Task: among 12 sheets that contain zirconium, find one with an ionisation energy of 6.82 eV, within 0.04 eV. Each candidate is calculated in turn with rev-vdW-DF2 in Quantum ESPRESSO.

Earlier calculations give the mean nearest-neighbour distance of each candidate. The table lists them.

```
candidate           form  mean nearest-neighbour distance (Å)
Zr2Hf3S10   single layer                                 2.55
Zr2HfTiSe8  single layer                                 2.63
ZrSnF6      single layer                                 2.08
ZrHfSe3S    single layer                                 2.62
ZrSe2           4 layers                                 2.69
ZrSn2S6         2 layers                                 2.58
ZrSn2Se6        2 layers                                 2.71
ZrNCl           2 layers                                 2.34
ZrHfS4          2 layers                                 2.55
ZrSnS4          2 layers                                 2.56
ZrSeS           2 layers                                 2.61
ZrS2            2 layers                                 2.57
```

We choose by mean nearest-neighbour distance. For sheets that contain zirconium, a larger mean nearest-neighbour distance has mostly gone with a lower ionisation energy.

First candidate: Zr2HfTiSe8. Result: 5.56 eV. That is too low. So a crystal with a smaller mean nearest-neighbour distance is next: ZrSnF6, with 2.08 Å. It gives 7.13 eV. This is too high, so we need a larger mean nearest-neighbour distance. ZrNCl has 2.34 Å. Its result is 6.79 eV. This crystal fits. The search stops here.